The aim was to find the biaxial strain in the (001) plane for which Ti3N2O3 (Cmc2_1) has a mean nearest-neighbour distance of 1.9329 Å, to a tolerance of 0.0004 Å. Calculations were carried out with PET-OMat-S in UPET. Runs are available at 0, +0.8, +1.6 and +2.4 % and at no other settings.

We began at +1.6 %, which yielded 1.9399 Å. It is known that stretching a crystal usually moves its atoms apart. With the current value too high, the search moved to 0 %, where the result was 1.9329 Å. The result is within the tolerance, and no further runs were needed. In total the search took two runs.